## Adjusting the share of Ni replaced by Pt to reach a wanted density of states near the Fermi level in FeNi3 (Cu3Au type)

Our target is a density of states near the Fermi level of 0.88 states/eV per atom for FeNi3 (Cu3Au type), with a tolerance of 0.01 states/eV per atom. The quantity to vary is the share of Ni replaced by Pt. Calculations are done with PBEsol in VASP 6.6.1. The calculations are limited to the settings 0, 33.3, 66.7, 83.3 and 100 %.

A first calculation at 66.7 % yields 0.98 states/eV per atom. The result is above the target. To learn which way the value moves, we run at 83.3 %. This gives 1.05 states/eV per atom. The linear estimate is 43 %. Of the available settings, 33.3 % is nearest. It yields 0.96 states/eV per atom. We are closer, but still short of the target. We push on to 0 % and get 0.88 states/eV per atom. The value matches the target within the tolerance. The search is complete after four runs.